The goal is to find the biaxial strain in the (001) plane at which the minimum direct gap of SiO2 (rutile) comes to 5.30 eV, give or take 0.03 eV. The tool for this is RPBE, run in Quantum ESPRESSO. A separate method, PBEsol, was used to relax the structures first. Runs were possible at a fixed set of values, namely -2, -1, 0, +1 and +2 %.

The first run, at 0 %, gives 5.45 eV. That is too high. A single run does not show which way to go, so a second run follows at -1 %. It gives 5.62 eV. The last two runs define a straight line. It hits the target at roughly +0.9 %. At +1 %, the nearest setting, the value is 5.29 eV. The value falls within the tolerance. With three runs, the search is complete.